We want to find the pressure that brings the lattice parameter c of ScAlGaInAs4 (Pm) to 7.2241 Å, give or take 0.0030 Å, using PET-OMAD-S in UPET. Runs can be done at 0, 0.5, 1 and 2 GPa, but not at any setting in between or beyond.

Our starting point is 0 GPa, which gives 7.2869 Å. The current result is too high. Given that pressure usually shortens the lattice parameters, the setting 0.5 GPa is the sensible next step, and it yields 7.2698 Å. From a straight line through the two latest results, the target should be reached at about 1.84 GPa. Running at 2 GPa, the nearest option, gives 7.2245 Å. That is close enough to the target of 7.2241 Å, so the search ends after three runs.